At which pressure the bulk modulus of TiC (rock salt) comes to 287.26 GPa, within 2.00 GPa, is settled here by calculations with PBEsol in Quantum ESPRESSO 7.5. Only the settings 0, 3, 6 and 12 GPa were available for the runs.

A first run is made at 12 GPa and gives 315.69 GPa.

A value that is too high at an end of the range leaves just one direction to go. So the search moves to 6 GPa. This run gives 292.46 GPa.

The direction was right but the step too small, so the run continues further at 3 GPa, which yields 280.61 GPa.

No setting reaches the target. The neighbouring settings 3 GPa and 6 GPa give results on either side of 287.26 GPa, but neither lies within the tolerance. The closer of the two is 6 GPa, with 292.46 GPa. A straight line between the two results reaches the target at about 4.7 GPa.